**Finding a crystal with a given volume per atom among crystals that contain copper**

This search asks which of 10 crystals that contain copper reaches a volume per atom of 16.70 Å³, within 0.50 Å³. We use HSE06 in VASP and calculate one candidate at a time.

The mean atomic mass is already known for every candidate and is listed in the table below.

```
candidate      structure  mean atomic mass (u)
AlCuSe2         P6_3/mmc                 62.12
Cu2HgSiTe3S           Cm                 96.33
CuS          zinc blende                 47.80
Sc2CuAgO4           P2/m                 40.67
Ga2CuAgO4          P-6m2                 46.86
MgCu2GeSe4           I-4                 67.49
Ga3CuP2Te2         P-4m2                 73.73
CuAgHgSiS4           I-4                 66.04
TlCuSe2            I-42d                106.47
Cu4SiGeS6             P1                 45.60
```

A useful guide here comes from earlier results for crystals that contain copper. In these, a higher mean atomic mass is mostly found together with a larger volume per atom, and we chose candidates accordingly. First we calculate Ga2CuAgO4, which gives 11.56 Å³. That lies below the target, so we move to MgCu2GeSe4, which has a higher mean atomic mass of 67.49 u. The calculation gives 22.87 Å³. Drawing a straight line through the last two results, we expect the target near a mean atomic mass of 56.24 u. The closest remaining candidate is AlCuSe2 (62.12 u), which yields 21.96 Å³. Since we are above the target, we look for a lower mean atomic mass. For CuS it is 47.80 u, and the result is 17.42 Å³. After four runs, the search ends without a match. The results so far and the rule that guided the search indicate that the crystal we want should have a mean atomic mass between 46.86 u and 47.80 u. None of the candidates left untried falls in that range, however. The closest result came from CuS, at 17.42 Å³.